The task is to find the share of Br replaced by I at which K4Br3Cl (Im-3m) has a volume per atom of 35.372 Å³, within 0.300 Å³, using PBEsol in the unnamed plane-wave code. Calculations are available only at 0, 33.3, 66.7 and 100 %.

Starting at 33.3 %, the value is 31.540 Å³. Too low, but a single run gives no direction. A second run at 0 % gives 29.427 Å³. A straight line through the last two runs reaches the target at about 94 %. The nearest available setting, 100 %, gives 35.327 Å³. The result is within the tolerance, and no further run is needed.